Finding the pressure that gives GaIn2Te2Se (Immm) a set mean nearest-neighbour distance

The mean nearest-neighbour distance of GaIn2Te2Se (Immm) depends on the pressure. We look for the setting that gives 2.8602 Å, within 0.0020 Å. Each run uses PBEsol in VASP 6.6.1. We can run the calculation only at 0, 1, 2 and 3 GPa.

We begin with 0 GPa. This gives 2.8920 Å.
Here pressure usually brings the atoms closer together. Our result is too high, so 2 GPa is the sensible next step. It yields 2.8605 Å.
This lies within the tolerance of the target, so the search ends.